The question is which of 10 crystals of two elements has a basal-plane phonon-limited resistivity at 300 K of 6.2 μΩ cm, within 0.3 μΩ cm. The basal-plane phonon-limited resistivity at 300 K is calculated for one candidate at a time with PBEsol in the unnamed plane-wave code.

The following table shows the Fermi velocity of the candidates, as obtained in earlier calculations.

```
candidate,structure,mean Fermi velocity (×10⁵ m/s)
TaW2,I4/mmm,8.326
TiW2,CdI2 type,3.826
Pt2Sn,I4/mmm,10.463
Ni2Si,I4/mmm,6.417
W2Mo,CdI2 type,7.931
AuPt3,I4/mmm,3.194
AgPt2,I4/mmm,3.341
Al2Ru,P4/mmm,8.184
PdPt2,I4/mmm,3.426
VAs,NiAs type,2.205
```

Among crystals of two elements, the Fermi velocity and the basal-plane phonon-limited resistivity at 300 K have mostly moved in opposite directions in earlier results: where the Fermi velocity is higher, the basal-plane phonon-limited resistivity at 300 K is usually lower. The search uses this as a guide.

The first candidate is AgPt2, and its basal-plane phonon-limited resistivity at 300 K comes out as 13.2 μΩ cm. That is too high, so the next candidate should have a higher Fermi velocity: TiW2, with 3.826 ×10⁵ m/s. It gives 14.1 μΩ cm. The result for TiW2 goes against the guide, so Fermi velocity cannot be the only factor. The search continues from here. Since the value is too high, a higher Fermi velocity is needed. W2Mo has 7.931 ×10⁵ m/s and gives 5.4 μΩ cm. Since the value is too low, a lower Fermi velocity is needed. Ni2Si has 6.417 ×10⁵ m/s and gives 6.4 μΩ cm. So this is the crystal that fits the target of 6.2 μΩ cm. The search ends after four runs.